This entry records a search for the strain along [001] under uniaxial stress at which FeNi (C2/m) attains a density of 8.36 g/cm³ to within 0.01 g/cm³, using PBE in VASP. For this question the available runs cover -1.6, -0.8, 0, +0.8 and +1.6 % only.

A first calculation at 0 % returns 8.38 g/cm³. So far the result is too high. It is known that stretching a crystal usually lowers its density, so +0.8 % is the natural next step, and it gives 8.35 g/cm³. The result lies within the allowed deviation from the target, so the search ends after two runs. Exactly 8.36 g/cm³ would correspond, by interpolation between the runs, to about +0.533 %.